# Crystals of four elements: selection of a crystal with a given maximum zone-centre phonon frequency without LO shift

This search concerns 14 crystals of four elements, of which one with a maximum zone-centre phonon frequency without LO shift within 20.00 cm⁻¹ of 240.39 cm⁻¹ is to be found. Each candidate is evaluated separately in UPET with PET-OMAD-S. The candidates and their previously known mean atomic masses are as follows.

<table>
<tr><th>candidate</th><th>structure</th><th>mean atomic mass (u)</th></tr>
<tr><td>Ga3InSb2P6</td><td>P-4m2</td><td>62.8</td></tr>
<tr><td>In4Te2SeS</td><td>Cm</td><td>103.2</td></tr>
<tr><td>Al4SbAsP2</td><td>I-42m</td><td>45.8</td></tr>
<tr><td>Cd2Hg3Se2S3</td><td>R3m</td><td>108.1</td></tr>
<tr><td>Si3Ge2SnC2</td><td>Pm</td><td>46.5</td></tr>
<tr><td>MgIn4CdTe8</td><td>F-43m</td><td>115.5</td></tr>
<tr><td>BBiAsP</td><td>R3m</td><td>81.4</td></tr>
<tr><td>ZnCdSeS</td><td>R3m</td><td>72.2</td></tr>
<tr><td>ScGaInN3</td><td>Imm2</td><td>45.3</td></tr>
<tr><td>Sc3GaIn2N6</td><td>C2/m</td><td>43.2</td></tr>
<tr><td>Mg6Te2SeS3</td><td>P31m</td><td>48.0</td></tr>
<tr><td>TaWMo2Si8</td><td>I-4m2</td><td>65.1</td></tr>
<tr><td>Ca2YInTe5</td><td>P2_1</td><td>102.4</td></tr>
<tr><td>Al3PtRhIr</td><td>P4mm</td><td>95.2</td></tr>
</table>

In earlier results for crystals of four elements, the mean atomic mass and the maximum zone-centre phonon frequency without LO shift mostly move in opposite directions: a higher mean atomic mass goes with a lower maximum zone-centre phonon frequency without LO shift. This trend is used in selecting the next candidate.

Starting with BBiAsP, a value of 621.02 cm⁻¹ was obtained. As the last result is too high, MgIn4CdTe8, with a higher mean atomic mass (115.5 u), was calculated next and gave 228.59 cm⁻¹. The target of 240.39 cm⁻¹ is thereby met within the tolerance, and this crystal is identified as the one sought.